The aim is to find the strain along [001] under uniaxial stress at which Cs4NaLiSb2Cl12 (I4/mmm) has a volume per atom of 30.012 Å³ to within 0.020 Å³, using PET-OMat-S+D3(BJ) in UPET 0.3.1. Only -3, -2, -1 and 0 % can be used as settings for the runs.

At -1 % the result is 30.292 Å³. At this stage the value is too high. Given that stretching a crystal usually gives it more volume, the next setting is -2 %, at 30.143 Å³. The last two points, joined by a straight line, meet the target at about -2.9 %. We used -3 %, the nearest setting, which gives 30.003 Å³. That falls within the tolerance, which ends the search after three runs.

All runs are collected in the following table, in the order in which they were performed.

```
strain (%),volume per atom (Å³)
-1,30.292
-2,30.143
-3,30.003
```